Selecting from point defects in crystals that contain molybdenum by change in volume per atom

The aim is to find which of 11 point defects in crystals that contain molybdenum has a change in volume per atom of 2.43 %, within 0.10 %. The change in volume per atom is calculated for one candidate at a time with PBE+D3(BJ) in VASP. For each candidate, the distance to the site's neighbours from earlier calculations is given below.

| candidate | crystal structure | defect | mean distance to neighbours (Å) |
|---|---|---|---|
| ReMo3Se8 | Pmm2 | In-doped, cell of 24 atoms | 2.68 |
| W2Mo2Te3Se5 | P3m1 | Nb-doped, cell of 36 atoms | 2.66 |
| Mo4Te3SeS4 | Cm | Nb-doped, cell of 24 atoms | 2.50 |
| W2Mo2Se5S3 | P3m1 | Sc-doped, cell of 36 atoms | 2.60 |
| VW2MoS8 | Pmm2 | Sb-doped, cell of 24 atoms | 2.54 |
| TaMoSe2S2 | P-6m2 | 25% Sb | 2.75 |
| WMo3TeS7 | P3m1 | Sc-doped, cell of 36 atoms | 2.67 |
| Mo4Se7S | P3m1 | Te-doped, cell of 36 atoms | 2.70 |
| WMoSe4 | P-6m2 | P-doped, −1.6% biaxial strain in the (0001) plane, cell of 24 atoms | 2.39 |
| W3MoS8 | Pmm2 | Nb-doped, cell of 24 atoms | 2.43 |
| WMoSe2S2 | P-6m2 | 12.5% As, +1.5% biaxial strain in the (0001) plane | 2.54 |

Among point defects in crystals that contain molybdenum, a larger distance to the site's neighbours has mostly gone with a larger change in volume per atom in earlier results. The choice of candidates follows this trend.

The search starts with Nb-doped W3MoS8, which gives 0.32 %.

The value falls short of the target, so the search moves to a larger distance to the site's neighbours. Sc-doped W2Mo2Se5S3, at 2.60 Å, gives 1.34 %.

To bring the value up, In-doped ReMo3Se8 is calculated next, with a larger distance to the site's neighbours of 2.68 Å. It yields 2.39 %.

The result matches the target of 2.43 % within the tolerance, so this crystal is the one sought.